For NaBS2 (P2_1/c), the biaxial strain in the (001) plane is varied until the volume per atom is 25.20 Å³ within 0.02 Å³. Each run is a PBEsol calculation in GPAW 26.7.0. Runs are possible only at 0, +0.75, +1.5 and +2.25 %.

A first calculation at 0 % yields 24.90 Å³.

Next run: +1.5 %, chosen because the value is too low and stretching a crystal usually gives it more volume. It gives 25.19 Å³. Target reached within the tolerance after two runs, so no further runs are needed.